Target: a volume per atom of 10.198 Å³ for WMo3N4 (P-6m2), within 0.009 Å³. Setting to vary: strain along [11-20] under uniaxial stress. Each value is calculated with r2SCAN in the unnamed code. The setting is limited to a fixed set. It can take -1.6, -0.8, 0, +0.8 and +1.6 %, and nothing in between.

Starting at 0 % gives 10.115 Å³.

We try +1.6 % next, because the value is too low and stretching a crystal usually gives it more volume. The run gives 10.204 Å³. That is close enough to 10.198 Å³. We stop here.